Question: at which biaxial strain in the (001) plane does the density of WSnO5 (Pm) reach 6.526 g/cm³, within 0.020 g/cm³? Calculations with SevenNet-0 in SevenNet answer it. The set of possible settings is fixed. It consists of -1.5, -0.75, 0, +0.75 and +1.5 %.

The first run is at 0 %. It gives 6.357 g/cm³.

Because stretching a crystal usually lowers its density and the current value is too low, the next setting to try is -1.5 %. This yields 6.517 g/cm³.

The tolerance is met. The search stops here.